## Screening crystals that contain gold for a chosen value of formation energy

The task is to find which of 11 crystals that contain gold has a formation energy of −0.8064 eV/atom, within 0.0500 eV/atom. The formation energy is calculated for one candidate at a time, with PBE in the unnamed code. We begin from the mean nearest-neighbour distances obtained in earlier calculations, shown for each candidate in the table that follows.

<table>
<tr><th>candidate</th><th>mean nearest-neighbour distance (Å)</th></tr>
<tr><td>InAg9AuBi (P3m1)</td><td>2.94</td></tr>
<tr><td>Na6CuAuO4 (Cmmm)</td><td>2.12</td></tr>
<tr><td>NiAuSn2 (P-3m1)</td><td>2.67</td></tr>
<tr><td>AuAsO2 (P4mm)</td><td>2.08</td></tr>
<tr><td>Li4AgAuF10 (Amm2)</td><td>1.89</td></tr>
<tr><td>In3Cu2Au2Sn (Pmm2)</td><td>2.75</td></tr>
<tr><td>MgAuPb8 (C222)</td><td>3.01</td></tr>
<tr><td>Cr2CoAuO4 (C2/m)</td><td>1.97</td></tr>
<tr><td>TiAu2MoO6 (P4/mmm)</td><td>2.07</td></tr>
<tr><td>GaAuGeTeSe3 (P1)</td><td>2.50</td></tr>
<tr><td>AuBO2 (R-3m)</td><td>1.95</td></tr>
</table>

Within crystals that contain gold, those with a larger mean nearest-neighbour distance have in earlier results mostly shown a higher formation energy, so the mean nearest-neighbour distance serves as a guide when choosing among the candidates. The first candidate is Na6CuAuO4, whose formation energy comes out at −1.1069 eV/atom. Since the result is below the target, we turn to a crystal with a larger mean nearest-neighbour distance, namely NiAuSn2 (2.67 Å). It gives −0.2284 eV/atom. Since the result is above the target, we turn to a crystal with a smaller mean nearest-neighbour distance, namely GaAuGeTeSe3 (2.50 Å). It gives −0.2777 eV/atom. After three runs, the search stops without finding the crystal it was meant to find. The rule behind the search and the values obtained so far place the wanted mean nearest-neighbour distance between 2.12 Å and 2.50 Å, but no remaining candidate has a mean nearest-neighbour distance in that range. Of the crystals computed, Na6CuAuO4 came closest, with −1.1069 eV/atom.